This entry records a search over biaxial strain in the (001) plane for BaSe (rock salt). The target is a volume per atom of 38.064 Å³, within 0.080 Å³, and each run is a PBE calculation in GPAW 26.7.0. The available runs cover 0, +0.8, +1.6 and +2.4 % and nothing in between.

Starting at 0 %, I obtain 37.111 Å³.
At this point the value was too low, and it is known that stretching a crystal usually gives it more volume. Following that, I tried +0.8 %, which gave 37.608 Å³.
From a straight line through the last two runs I expect the target near +1.53 %, so I go to +1.6 %, the closest available. The result is 38.110 Å³.
This result meets the target within the tolerance, and three runs were enough.